Search over strain along [010] under uniaxial stress for a specified Fermi velocity of TiMo (Cmmm)

Using PBEsol+SOC in FLEUR MaX-R8.1, runs on TiMo (Cmmm) are made at several values of strain along [010] under uniaxial stress until the Fermi velocity comes to 4.40 ×10⁵ m/s, within 0.01 ×10⁵ m/s. The crystal structures were relaxed beforehand with PBE. Calculations could be carried out only at the following settings: -2.4, -1.6, -0.8 and 0 %.

The series began at -1.6 %, with a result of 4.27 ×10⁵ m/s. The value falls short of the target, and one run alone does not indicate the direction. A second run at 0 % gave 4.40 ×10⁵ m/s. This result falls within the accepted tolerance around the target of 4.40 ×10⁵ m/s. No further setting was tested.